Pressure needed for a chosen volume per atom in Si2GeC (P3m1)

At which pressure does the volume per atom of Si2GeC (P3m1) reach 14.9 Å³, within 0.1 Å³? Calculations with PBEsol in GPAW are used to find out. For this, the options are 0, 4, 8 and 16 GPa, with nothing outside that list.

The first run, at 4 GPa, gives 13.8 Å³. 0 GPa comes next, because the value is too low and pressure lowers the volume per atom. This run gives 14.9 Å³. This result is within tolerance, and the search is done.